Search among crystals that contain copper for a target formation energy

Which of 11 crystals that contain copper has a formation energy of 0.166 eV/atom, within 0.040 eV/atom? Candidates are calculated one after another with PBE in VASP. Earlier calculations give the following values of mean nearest-neighbour distance for the candidates.

| candidate | mean nearest-neighbour distance (Å) |
|---|---|
| NaCuH2O2 (Pccm) | 1.4200 |
| ZrZnCu2S4 (I-4) | 2.3464 |
| GaCu2Ag3Pd2 (Pmmm) | 2.6975 |
| TlCuC2O6 (R-3) | 1.5034 |
| NaCu4O4 (P-3m1) | 1.9744 |
| Al5Ni2Cu3 (P4/mmm) | 2.5360 |
| CoNiCuPd (Pmm2) | 2.5104 |
| Al4NiCu2Pt (Pmm2) | 2.5491 |
| CoCuAgIr (P3m1) | 2.5908 |
| AlCuIr (half-Heusler) | 2.4679 |
| CuAg2Sn (P3m1) | 2.7721 |

Earlier results for crystals that contain copper show that those with a larger mean nearest-neighbour distance mostly have a higher formation energy. This is used to guide the choice of candidates.

The search starts with GaCu2Ag3Pd2, for which -0.145 eV/atom is obtained.

Too low. A larger mean nearest-neighbour distance is chosen next, that of CuAg2Sn (2.7721 Å), which yields 0.156 eV/atom.

The search among the crystals ends here, since this one fulfils the condition.